In this exercise, the maximum atomic spin moment of 16 films that contain antimony is calculated one at a time with PBEsol in the unnamed code until one comes within 0.090 μB of 2.923 μB. From earlier calculations, the mean nearest-neighbour distance is already known for each candidate:

<table>
<tr><th>candidate</th><th>crystal structure</th><th>film</th><th>mean nearest-neighbour distance (Å)</th></tr>
<tr><td>Ti2Cr2Sb3As(10-10)</td><td>–</td><td>14 Å, As at the surface</td><td>2.64</td></tr>
<tr><td>Ti2Cr2BiSb3(10-10)</td><td>–</td><td>14 Å, Bi at the surface</td><td>2.72</td></tr>
<tr><td>FeSbTe(001)</td><td>P2_1/c</td><td>5.9 Å</td><td>2.54</td></tr>
<tr><td>Ti2Cr2Sb3P(10-10)</td><td>–</td><td>14 Å, P at the surface</td><td>2.61</td></tr>
<tr><td>Fe2Sb3As(010)</td><td>–</td><td>13 Å, As at the surface</td><td>2.43</td></tr>
<tr><td>MnCoSb4(110)</td><td>P2/m</td><td>5.7 Å</td><td>2.39</td></tr>
<tr><td>Ba3Mn6Sb2P4(101)</td><td>–</td><td>11 Å, Sb at the surface</td><td>2.46</td></tr>
<tr><td>PaPbSb(100)</td><td>–</td><td>9 Å, Pb at the surface</td><td>3.07</td></tr>
<tr><td>Fe2SbAs3(100)</td><td>–</td><td>10 Å, Sb at the surface</td><td>2.34</td></tr>
<tr><td>MnPtSb2(11-20)</td><td>–</td><td>8 Å, Pt at the surface</td><td>2.65</td></tr>
<tr><td>Fe2Sb3P(010)</td><td>–</td><td>13 Å, P at the surface</td><td>2.38</td></tr>
<tr><td>MnNiSb2(11-20)</td><td>–</td><td>8 Å, Ni at the surface</td><td>2.53</td></tr>
<tr><td>TiMnSb2(11-20)</td><td>–</td><td>8 Å, Ti at the surface</td><td>2.68</td></tr>
<tr><td>MnSb(11-20)</td><td>NiAs type</td><td>6.0 Å</td><td>2.66</td></tr>
<tr><td>TiCrSb2(10-10)</td><td>P-3m1</td><td>10.5 Å</td><td>2.70</td></tr>
<tr><td>Fe2SnSb3(010)</td><td>–</td><td>13 Å, Sn at the surface</td><td>2.51</td></tr>
</table>

In earlier results for films that contain antimony, crystals with a larger mean nearest-neighbour distance mostly show a larger maximum atomic spin moment. That is the rule used here to select candidates.

1. As a first candidate, MnPtSb2(11-20) gives 2.414 μB.
2. With the value below the target, Ti2Cr2BiSb3(10-10) is chosen for its larger mean nearest-neighbour distance of 2.72 Å. It yields 2.861 μB.

Since the result lies within the tolerance, the search is over and this crystal is the one sought.